At which thickness of a film with (110) faces does the mean nearest-neighbour distance of LiCl (rock salt) reach 2.495 Å, within 0.009 Å? Calculations with SevenNet-0 in SevenNet answer this. The possible settings are 3.6, 8.9, 14.3 and 19.7 Å, and no others.

A first calculation at 8.9 Å yields 2.456 Å.

That is too low, and one run does not show which way to go, so a second run follows at 19.7 Å. It gives 2.495 Å.

This lies close enough to the target of 2.495 Å, and the search is complete after two runs.